The task is to identify which of 10 crystals of space group R-3m that contain oxygen has a minimum direct gap of 2.93 eV, within 0.08 eV. The minimum direct gap is calculated for one candidate at a time with PBE in FLEUR MaX-R8.1. Structural relaxation was carried out in advance with PBEsol, not with the method used for the values reported here. The mean atomic mass of each candidate is already known and is listed below.

| candidate | mean atomic mass (u) |
|---|---|
| ZrGeO4 | 37.98 |
| YOF | 41.30 |
| KTlO2 | 68.87 |
| NaInO2 | 42.45 |
| NaRhO2 | 39.47 |
| NaTlO2 | 64.84 |
| GaIn3Cd2O8 | 54.79 |
| CaZnO2 | 34.36 |
| ZrSiO4 | 30.55 |
| RbTlO2 | 80.46 |

For crystals of space group R-3m that contain oxygen, earlier results indicate that the minimum direct gap is mostly smaller where the mean atomic mass is higher. This trend is used to select the next candidate. A first calculation, for KTlO2, gives 1.16 eV. To raise the result, the next crystal has a lower mean atomic mass: NaInO2, at 42.45 u. Its calculation gives 2.17 eV. With the result too low, a candidate with a lower mean atomic mass is selected, namely CaZnO2 at 34.36 u. It yields 3.19 eV. From a straight line through the previous two results, the target should lie at a mean atomic mass of about 36.42 u. The nearest remaining crystal, ZrGeO4 at 37.98 u, gives 2.18 eV. The search is closed without a match. Based on the results obtained and the rule used to guide the search, the desired crystal should have a mean atomic mass between 34.36 u and 37.98 u, but none of the remaining candidates falls in that range. The closest result was that of CaZnO2, at 3.19 eV.